## Finding the share of Ga replaced by Al that gives GaN (wurtzite) a chosen band gap

For GaN (wurtzite), we want to find the share of Ga replaced by Al at which the band gap comes to 4.1 eV, within 0.1 eV. We answer this with calculations using PBEsol in the unnamed code. To answer this, we work with a short list of settings: 0, 33.3, 66.7, 83.3 and 100 %. No other settings can be used for the runs.

Our first calculation is at 33.3 %, and the result is 2.6 eV.
This is too low. From one run alone we cannot tell which way to move, so a second run is made at 66.7 %. It gives 3.3 eV.
We moved in the right direction, but not far enough. So we go on to 100 % and get 4.1 eV.
That result lies within the tolerance, and we can stop here. The search took three runs.